I want to find the pressure at which the volume per atom of TiZnO3 (R3c) reaches 9.72 Å³, within 0.03 Å³, using PBEsol calculations in the unnamed code. My runs have to be done at one of -2, -1, 0, 0.3, 0.7, 1.5, 3, 5, 7.5 and 10 GPa.

The first run, at 5 GPa, gives 9.93 Å³. Result is too high. From physics, pressure lowers the volume per atom. Next I ran 10 GPa, and it gave 9.72 Å³. That matches 9.72 Å³ within tolerance. Done.